**Matching a required minimum direct gap within films with (100) faces**

Among 10 films with (100) faces, the aim is a minimum direct gap of 2.76 eV (tolerance 0.10 eV). Candidates are calculated one by one using r2SCAN in VASP. For each candidate, the mean nearest-neighbour distance is known from earlier calculations and is listed below.

| candidate | crystal structure | film | mean nearest-neighbour distance (Å) |
|---|---|---|---|
| Al2O3(100) | C2/m | 11.6 Å | 1.783 |
| Sn3TeSe2(100) | Immm | 4.4 Å | 2.791 |
| Sr2TiSnO6(100) | I4/m | 5.6 Å | 2.012 |
| TiGeO4(100) | P-42_1m | 9.1 Å | 1.850 |
| TlS(100) | I4/mcm | 7.7 Å | 2.718 |
| AlIn2As3(100) | I-4m2 | 6.3 Å | 2.549 |
| ZrSiS(100) | P4/nmm | 7.0 Å | 2.522 |
| MgSb2O6(100) | P4_2/mnm | 9.5 Å | 1.959 |
| In5Sb2As3(100) | I-4m2 | 4.4 Å | 2.656 |
| AlGa2N3(100) | Cmc2_1 | 4.7 Å | 1.855 |

The choice of the next candidate follows a trend seen in earlier results for films with (100) faces: a larger mean nearest-neighbour distance mostly accompanies a smaller minimum direct gap.

First, MgSb2O6(100) is calculated, yielding 2.30 eV.

Since the value lies below the target, we choose TiGeO4(100), a crystal with a smaller mean nearest-neighbour distance (1.850 Å). It returns 2.54 eV.

The result falls short of the target. We turn to Al2O3(100), whose mean nearest-neighbour distance is smaller at 1.783 Å, and obtain 5.43 eV.

Within the candidate set, the search yields no hit. The expected mean nearest-neighbour distance of the wanted crystal, inferred from the results and the guiding rule, lies between 1.783 Å and 1.850 Å. No untried candidate falls in this range. The closest computed value is 2.54 eV, for TiGeO4(100).